The target was a band gap of 0.760 eV for W2Mo2Se5S3 (Cm), with a tolerance of 0.020 eV, and the setting to find was the biaxial strain in the (100) plane. All runs used optB88-vdW in CP2K. All structures had been relaxed with r2SCAN+D3(BJ) first, and the calculations here were done on those. The calculations could only be run at -1, 0, +1 and +2 %.

My first run was at 0 %. It gave 0.861 eV. This was too high. With only one result I could not tell which way to move, so the second run was at +2 %, giving 0.590 eV. A linear estimate from the previous two points gave about +0.7 %. I ran the nearest available setting, +1 %, which gave 0.752 eV. So the answer was +1 %, where the value came out at 0.752 eV. In total the search needed three runs.